## A crystal with the chosen minimum direct gap among crystals that contain nitrogen

Of 9 crystals that contain nitrogen, I want the one whose minimum direct gap is 2.8 eV, within 0.1 eV. Calculations with PBEsol in the unnamed code are done for one candidate at a time.

Earlier calculations already give the volume per atom for every candidate. These values are collected in the following table.

```
candidate,volume per atom (Å³)
GaN (rock salt),9.39
GaN (zinc blende),11.38
Si3N4 (Fd-3m),8.29
LaWN3 (R3c),12.64
Be3N2 (P6_3/mmc),6.77
BN (Pm-3n),7.19
Cu3N (Pm-3m),13.34
AlN (wurtzite),10.46
Mg2NbN3 (C2/c),12.19
```

The choice is guided by earlier results for crystals that contain nitrogen. In these, crystals with a larger volume per atom mostly have a smaller minimum direct gap.

I start with Si3N4, which gives 3.3 eV. Above target. The next choice is GaN (rock salt), with a larger volume per atom of 9.39 Å³, giving 2.8 eV. With this, the crystal that meets the target of 2.8 eV is found, and the search ends.